The aim was to find, among 11 crystals of space group P3m1, a crystal with an elastic constant C13 of 89.4 GPa within 2.0 GPa. Calculations used PET-OMAD-S in UPET, one candidate after another. Earlier calculations give the volume per atom of every candidate. These values are listed below.

```
candidate     volume per atom (Å³)
Al3Ga5Sb3As5                  24.9
MgZn2O3                       11.8
Mg3ZnHg2S6                    22.9
Si7Ge                         20.3
Al5GaSb2As4                   24.9
LuAlP2                        24.2
Ga3AsP2                       20.9
Si2Ge3C                       17.9
Zr2MoC2N                      11.5
MgCdHgSe3                     27.7
AlIn5Sb4P2                    30.3
```

Earlier results for crystals of space group P3m1 show that those with a larger volume per atom mostly have a lower elastic constant C13. We used this to guide the choice. We began with Zr2MoC2N, which gives 175.3 GPa. The value is too high. The next candidate, Mg3ZnHg2S6, has a larger volume per atom of 22.9 Å³ and gives 43.6 GPa. The linear estimate for the volume per atom is 18.9 Å³. Among those left, Si2Ge3C is closest, at 17.9 Å³. Its value is 53.7 GPa. The value is too low. The next candidate, MgZn2O3, has a smaller volume per atom of 11.8 Å³ and gives 89.3 GPa. This crystal meets the target of 89.4 GPa, and the search ends.